# Finding the biaxial strain in the (11-20) plane at which AlInAs2 (P3m1) reaches a target volume per atom

Target: a volume per atom of 26.2 Å³ for AlInAs2 (P3m1), within 0.1 Å³. Setting to vary: biaxial strain in the (11-20) plane. Each value is calculated with LAK in VASP 6.6.1. Runs are possible only at -3, -2, -1 and 0 %.

First run: 0 %. Result: 26.6 Å³. The current result is too high. We know that stretching a crystal usually gives it more volume. So we move to -2 %. The result there is 25.9 Å³.

The last two runs define a straight line. It meets the target at roughly -1.1 %. At -1 %, the nearest setting, we get 26.2 Å³. Close enough. The search stops after three runs.